### Finding the pressure that gives Cs3Sb (Fm-3m) a target volume per atom

The target is a volume per atom of 42.8 Å³ for Cs3Sb (Fm-3m), with a tolerance of 0.3 Å³. We vary the pressure and compute each setting with PET-OMAD-S in UPET. We restrict the calculations to the settings 0, 0.5, 1, 1.5 and 2 GPa, since the setup admits no others.

We begin with a run at 1.5 GPa. It gives 41.4 Å³. So far the value is too low. We know that pressure lowers the volume per atom. The next run therefore uses 0.5 GPa and returns 44.2 Å³. From a linear estimate through the last two points, the target lies at about 1.00 GPa. At the nearest setting, 1 GPa, we find 42.6 Å³. This lies within the tolerance, and the search ends after three runs.